# Screening crystals of space group P6/mmm that contain boron by product of resistivity and mean free path

Using PBE in GPAW 26.7.0, we calculate the product of resistivity and mean free path of 9 crystals of space group P6/mmm that contain boron one after the other until one of them comes within 0.60 ×10⁻¹⁶ Ω m² of 6.11 ×10⁻¹⁶ Ω m².

For each candidate, the volume per atom from earlier calculations is listed here.

```
candidate  volume per atom (Å³)
ScB2                     10.022
NbB2                      9.249
MoB2                      8.798
MgB2                      9.609
YB2                      12.049
VB2                       7.893
HfB2                      9.990
TaB2                      9.218
ZrB2                     10.241
```

Earlier results suggest a useful rule for crystals of space group P6/mmm that contain boron: those with a larger volume per atom mostly have a larger product of resistivity and mean free path. The search followed this rule.

First we calculate MoB2 and obtain 5.26 ×10⁻¹⁶ Ω m².

The result is below the target. We therefore pick NbB2, whose volume per atom is larger at 9.249 Å³, and obtain 6.02 ×10⁻¹⁶ Ω m².

Since this crystal meets the target, we stop here.